# A target mean nearest-neighbour distance among crystals of two elements

Which of 12 crystals of two elements has a mean nearest-neighbour distance of 2.0323 Å, within 0.0600 Å? We compute the mean nearest-neighbour distance one candidate at a time with vdW-DF2 in SIESTA 5.4.2.

Candidates and their mean atomic mass, known beforehand:

```
candidate           mean atomic mass (u)
SiO2 (P6_222)                      20.03
BeO (zinc blende)                  12.51
Li3Zn (Fm-3m)                      21.55
AlP (wurtzite)                     28.98
Ta2O5 (I4/mmm)                     63.13
Zr2Cu (I4/mmm)                     82.00
MgO (P4/mmm)                       20.15
NaCl (rock salt)                   29.22
K2S (antifluorite)                 36.75
RbCl (rock salt)                   60.46
Si3N4 (P6_3/m)                     20.04
ScF3 (ReO3 type)                   25.49
```

For crystals of two elements, earlier results mostly pair a higher mean atomic mass with a larger mean nearest-neighbour distance, and this guides the search. Starting with Si3N4, the mean nearest-neighbour distance comes out as 1.7682 Å. Too low. Next is NaCl, with the higher mean atomic mass of 29.22 u, giving 2.8488 Å. A straight line through the last two results puts the target at a mean atomic mass of about 22.28 u. Closest among those left is Li3Zn (21.55 u), which gives 2.7443 Å. Above the target, hence MgO next, whose mean atomic mass of 20.15 u is lower. Result: 2.0229 Å. This lies close enough to the target of 2.0323 Å, which makes this crystal the answer.